The aim is to find the biaxial strain in the (0001) plane at which HfTa4W2C7 (R3m) has a mean nearest-neighbour distance of 2.2128 Å, within 0.0010 Å. Method: PET-OMat-S in UPET. The search is limited to -1.5, -0.75, 0, +0.75 and +1.5 %, as runs at other settings are not possible.

The search starts at 0 %, with a result of 2.2190 Å. -0.75 % comes next, because stretching a crystal usually moves its atoms apart and the value so far is too high. It gives 2.2129 Å. This meets the target of 2.2128 Å within the tolerance, and the search ends after two runs.